Share of H replaced by I and the shear modulus of LiH (rock salt): locating a target value

Exercise: at which share of H replaced by I does the shear modulus of LiH (rock salt) reach 18.73 GPa, within 1.00 GPa? We answer this with calculations using PBEsol in Quantum ESPRESSO 7.5. Only the following settings can be computed: 0, 25, 75 and 100 %.

First, a run at 0 %. This gives 44.57 GPa.

Since the first run sits at the end of the range and gives a value that is too high, only one direction is open. We try 25 %. This gives 19.22 GPa. This meets the target of 18.73 GPa within the tolerance. The search took two runs.